## Finding the pressure at which VNi3 (I4/mmm) reaches a wanted product of resistivity and mean free path

This search targets a product of resistivity and mean free path of 11.43 ×10⁻¹⁶ Ω m² (within 0.03 ×10⁻¹⁶ Ω m²) for VNi3 (I4/mmm), varying the pressure. All runs use PBE in VASP 6.6.1. Runs can be performed at 0, 4, 8 and 16 GPa, but not at any intermediate setting.

A first run at 0 GPa gives 12.05 ×10⁻¹⁶ Ω m². Starting from an extreme setting, the first result came out too high. This leaves the settings on one side only, and the next run, with 4 GPa, yields 11.88 ×10⁻¹⁶ Ω m².

Fitting a straight line to the last two runs gives about 14.6 GPa. Running at 16 GPa, the nearest setting, yields 11.43 ×10⁻¹⁶ Ω m². This lies within the tolerance, which completes the search.